This workflow searches 10 films with (001) faces for a surface energy of 1.28 J/m², accepting results within 0.10 J/m². Each candidate is calculated in turn with LDA in CP2K. The mean nearest-neighbour distance of each candidate is known from earlier calculations and is listed below.

```
candidate       crystal structure    film  mean nearest-neighbour distance (Å)
TiSi(001)                    Pnma   7.5 Å                                2.420
In2Ni3Bi2(001)               C2/m  15.4 Å                                2.568
CoB(001)                     Pnma   3.9 Å                                1.841
Ti2N(001)                  rutile   6.0 Å                                1.952
Al2GaAs3(001)                Immm  11.2 Å                                2.513
CuS2(001)                    Pa-3   8.6 Å                                2.133
GeO2(001)                  rutile   7.2 Å                                1.805
Ni3Sn2Sb2(001)               C2/m  15.3 Å                                2.530
GeSb(001)               rock salt   5.7 Å                                2.691
TiCu2(001)                   Cmcm   8.7 Å                                2.516
```

In earlier results for films with (001) faces, crystals whose mean nearest-neighbour distance is larger mostly have a surface energy that is lower. This trend steers the search. The search starts with Ti2N(001). Its surface energy comes out at 3.24 J/m². As the value exceeds the target, a crystal with a larger mean nearest-neighbour distance is chosen next. This is Al2GaAs3(001), at 2.513 Å, and the result is 0.92 J/m². A linear estimate from the last two results suggests a mean nearest-neighbour distance of roughly 2.426 Å. The nearest remaining candidate is TiSi(001), at 2.420 Å, which yields 2.87 J/m². After three runs, the workflow stops without finding a suitable crystal. The rule that guided the search, taken together with the values obtained, places the required mean nearest-neighbour distance between 2.420 Å and 2.513 Å. No untried candidate lies within that interval. The nearest value came from Al2GaAs3(001), with 0.92 J/m².